Which of these 12 crystals that contain nitrogen has a minimum direct gap of 1.6 eV, to within 0.1 eV? We work through them one at a time with PBEsol in SIESTA 5.4.2.

For each candidate, the mean nearest-neighbour distance is known from earlier calculations and is given in the following table.

| candidate | structure | mean nearest-neighbour distance (Å) |
|---|---|---|
| ZnWN2 | P6_3/mmc | 2.134 |
| MgSiN2 | I-42d | 1.848 |
| LuMgNO | P4/mmm | 2.235 |
| Ga3InN4 | P3m1 | 1.973 |
| TaNb3N4 | Pmm2 | 2.210 |
| Si3N4 | I-43d | 1.752 |
| Ga2InBN4 | Cm | 1.783 |
| Al3InN4 | C2/m | 2.048 |
| ZnGeN2 | P2_1/c | 1.903 |
| RbTiCuN2 | P-4m2 | 2.192 |
| Y2GaInN4 | P-42m | 2.098 |
| GeN2 | Pa-3 | 1.644 |

Earlier results tell us that for crystals that contain nitrogen, the minimum direct gap is mostly smaller when the mean nearest-neighbour distance is larger. That guides the choice here.

For RbTiCuN2, the first candidate, the minimum direct gap is 1.3 eV. That is too low, so next we take a crystal with a smaller mean nearest-neighbour distance: ZnWN2, whose mean nearest-neighbour distance is 2.134 Å. It gives 1.7 eV. That meets the target of 1.6 eV within the tolerance, and the search stops here.